# Finding the biaxial strain in the (001) plane that gives TaNbO5 (P2_1/m) a target minimum direct gap

This search looks for the biaxial strain in the (001) plane that brings the minimum direct gap of TaNbO5 (P2_1/m) to 2.978 eV, to within 0.002 eV, using PBE calculations in GPAW. Runs are available only at the following settings: -0.8, 0, +0.8 and +1.6 %.

The initial run is made at 0 % and gives 2.911 eV. The value is below the target, and the direction is not yet known. A second run is made at -0.8 %, giving 2.837 eV. From the last two runs, a linear estimate places the target at about +0.72 %. At +0.8 %, the nearest setting available, the result is 2.978 eV. With this result inside the tolerance, the workflow finishes after three runs.